At which biaxial strain in the (001) plane does the band gap of BaTiO3 (P4mm) come to 3.164 eV, within 0.020 eV? Calculations with G0W0@PBE in VASP answer this. Before these calculations, the structures were relaxed with PBEsol. Runs are possible at -2, -1, 0, +1 and +2 % and at no other setting.

The search begins at 0 %. The result is 3.328 eV. That is above the target, but one point does not tell which way to go. A run at -1 % gives 3.421 eV. The straight line through the last two points crosses the target at about +1.8 %. Running at +2 %, the closest available setting, gives 3.162 eV. With this result inside the tolerance, the search for 3.164 eV is complete after three runs.